Which of 16 crystals that contain oxygen has a density of 2.4 g/cm³, within 0.2 g/cm³? We calculate the density with MACE-MPA-0 in MACE 0.3.16, one candidate at a time.

We already have the mean atomic mass for all candidates. They are listed here.

```
candidate	mean atomic mass (u)
HfIn2Cu2SnO8 (Imm2)	56
Na2TaNbO6 (Pmm2)	42
SrSc4PbO8 (Amm2)	43
BPS3O (P1)	26
KCaCO3F (P-6m2)	23
RbLaTiO4 (I4mm)	48
Ba3In2Se3O3 (Imm2)	84
Al5CuO8 (Pmna)	23
TaNb2AsO10 (Pm)	43
Sr4As2O (I4/mmm)	74
Mg2HfSiO6 (Cc)	35
VSnO2 (R-3m)	50
TaBi2SbO8 (Immm)	71
ZnGa4CdO8 (C2/m)	42
Ti3CO8 (R3m)	24
Na2SeO (P31m)	35
```

In crystals that contain oxygen, mean atomic mass and density mostly rise together: a higher mean atomic mass goes with a higher density. Earlier results show this, and we use it here.

For Mg2HfSiO6, the first candidate, the density is 5.0 g/cm³. Too high. We move to a lower mean atomic mass and pick KCaCO3F, whose mean atomic mass is 23 u. This gives 2.5 g/cm³. This is the crystal we wanted. It took two runs.